For BaCaTi2O6 (P4/mmm), we search for the strain along [001] under uniaxial stress that yields a volume per atom of 12.073 Å³, allowing a deviation of 0.008 Å³. Each trial is a calculation with rigid-ion Morse in LAMMPS. In answering it, we can draw only on calculations at -2, -1, 0, +1 and +2 %, the settings at which runs are possible.

We begin at 0 %, where the calculation yields 12.114 Å³. The result up to this point is too high. It is known that stretching a crystal usually gives it more volume, so the setting has to be shifted accordingly, and with -1 % the calculation gives 12.076 Å³. The result is close enough to the target value of 12.073 Å³ to fall within the tolerance, and the search is complete after two runs.